## Adjusting the biaxial strain in the (001) plane to set the minimum direct gap of Cs2TaNbO6 (Pmm2)

Using PBE in Quantum ESPRESSO 7.5, we look for the biaxial strain in the (001) plane that gives Cs2TaNbO6 (Pmm2) a minimum direct gap of 2.59 eV, within 0.01 eV. We are restricted to the settings -3.6, -2.4, -1.2 and 0 %, since these are the only ones for which calculations can be run.

The search starts at -3.6 %, where the calculation gives 2.52 eV.
The first run used a setting at one end of the available range, and its value came out too low. Only the settings on one side of it therefore remain, and the next is -1.2 %, which gives 2.65 eV.
Drawing a straight line through the last two results, we expect the target at about -2.3 %. The closest setting we can use is -2.4 %. It gives 2.59 eV.
This lies within the tolerance of the target, so the search ends after three runs.